### Dependence of the in-plane stress of MoSe2 (P6_3/mmc) on biaxial strain in the (11-20) plane

Calculations with HSE06+D3 in VASP 6.6.1 are used to find the biaxial strain in the (11-20) plane that gives MoSe2 (P6_3/mmc) an in-plane stress of -2.191 GPa, with a tolerance of 0.400 GPa. Runs are available at -3, -1.5, +1.5 and +3 % and at no intermediate or further settings.

The first run, at +3 %, gives 2.968 GPa.

It is known that more stretching needs more tensile stress. With the current value too high, this points to +1.5 % as the next setting. The run gave 1.608 GPa.

A straight line through the last two runs reaches the target at about -2.7 %. The nearest available setting is -3 %, which gives -4.163 GPa.

A linear estimate from the last two results gives about -1.5 %. The closest setting that can be used is -1.5 %, and it gives -1.918 GPa.

The result is within the tolerance, which ends the search. In total, four runs were needed.